**Finding the biaxial strain in the (001) plane that gives SiC7 (P-43m) the right density**

At what biaxial strain in the (001) plane does SiC7 (P-43m) arrive at a density of 3.244 g/cm³, give or take 0.006 g/cm³? The search below answers this with PBE calculations in GPAW. Because runs can only be performed at 0, +0.8, +1.6 and +2.4 %, the question comes down to choosing among these settings.

The first run, at 0 %, gives 3.368 g/cm³. It is known that stretching a crystal usually lowers its density. Since the value found so far is too high, the search shifts accordingly to +1.6 %, where the result is 3.284 g/cm³. A linear estimate from the last two runs points to roughly +2.36 %, so the next run uses the nearest available setting, +2.4 %, and yields 3.243 g/cm³. That falls inside the tolerance, which brings the search to a close.